**Determination of the strain along [111] under uniaxial stress required for a given uniaxial stress of AlCo4SiO8 (F-43m)**

The question is at which strain along [111] under uniaxial stress the uniaxial stress of AlCo4SiO8 (F-43m) reaches -3.289 GPa, within 0.500 GPa. It is answered by calculations with PBE in the unnamed code. At settings other than -2.4, -1.2, +1.2 and +2.4 %, no runs could be done.

Starting at +2.4 %, one obtains 4.789 GPa. It is known that more stretching needs more tensile stress. With the current value too high, the search therefore moves to -1.2 %, where the result is -2.377 GPa. The change was in the right direction but insufficient, so the setting is moved further to -2.4 %. This gives -4.743 GPa. Between the adjacent settings -2.4 % and -1.2 % the result passes the target of -3.289 GPa without either value lying within the tolerance. The nearest result is that of -1.2 %, -2.377 GPa. Interpolating linearly, the target would be reached at about -1.7 %.